The question: at which thickness of a film with (11-20) faces does the electron affinity of MgZnO2 (P3m1) reach 3.665 eV, within 0.010 eV? Calculations with PBEsol in the unnamed plane-wave code answer it. Runs are available only at 4.9, 6.5, 8.2 and 9.8 Å.

At 8.2 Å, the first run yields 3.604 eV.

Too low so far. We cannot yet tell which way to move. The second run, at 9.8 Å, yields 3.661 eV. The target was 3.665 eV. This result lies within the tolerance, so we stop after two runs.